Target: uniaxial stress of Cs2SnI6 (Fm-3m) equal to 0.168 GPa, within 0.020 GPa. The strain along [001] under uniaxial stress needed is found from PBE+D3(BJ) calculations in CP2K. Only the settings -2, -1, +1 and +2 % are available for calculation.

At +1 %, 0.055 GPa is obtained.

Result so far: too low. It is known that more stretching needs more tensile stress. Accordingly, +2 % was run next and gave 0.161 GPa.

This falls within the tolerance, so no further settings were tried.